### Tuning the share of Pd replaced by Ru to reach a chosen density for Ni2Pd3PtSi3 (Amm2)

Task: find the share of Pd replaced by Ru that gave Ni2Pd3PtSi3 (Amm2) a density of 9.852 g/cm³, to within 0.020 g/cm³. The calculations were done with MACE-MPA-0 in MACE. Calculations were limited to the settings 0, 33.3, 66.7 and 100 %.

The first run, at 33.3 %, gave 9.960 g/cm³.

As the first value was too high and its trend unknown, a second run was made at 0 %, which gave 9.856 g/cm³. The result was close enough to 9.852 g/cm³, within the tolerance, and the search stopped here.